Our task is to locate the strain along [11-20] under uniaxial stress that brings the volume per atom of Al2Ga4As3P3 (P3m1) to 22.599 Å³, within 0.010 Å³, by means of GFN1-xTB calculations in tblite. Runs may be carried out at -1, -0.5, 0, +0.5 and +1 %, and at no other settings.

A first calculation at -1 % gives a value of 22.536 Å³. We know from physics that stretching a crystal usually gives it more volume. With the present value too low, the appropriate next setting is 0 %, and the calculation there gives 22.649 Å³. A linear estimate from the last two results places the target near -0.44 %. We therefore run at -0.5 %, the nearest setting available, and obtain 22.594 Å³. This lies within the tolerance of the target, and the search ends here after three runs.